The question is at which biaxial strain in the (0001) plane the band gap of MoS2 (R3m) reaches 1.31 eV, within 0.01 eV. We answer it with G0W0@PBE calculations in VASP 6.6.1. The structures used here were first relaxed with PBE+D3(BJ). The tabulated values were then calculated on those fixed structures. Keep in mind that the calculations are available at -3, -2, -1 and 0 % and at no other settings.

We start at 0 %. This gives 1.21 eV. Starting from an extreme setting, the first result was too low. Settings on that side are exhausted by definition, so we move inward to -1 %. The result there is 1.24 eV. A linear estimate from the last two runs puts the target near -3.3 %. We run at -3 %, the closest available setting, and get 1.33 eV. Between -3 % and -1 % the value crosses the target, so we run at -2 % and get 1.28 eV. Between the neighbouring settings -3 % and -2 % the result passes through the target of 1.31 eV, but neither setting lands inside the tolerance. The best available is -3 %, giving 1.33 eV. A straight-line estimate places the crossing near -2.6 %.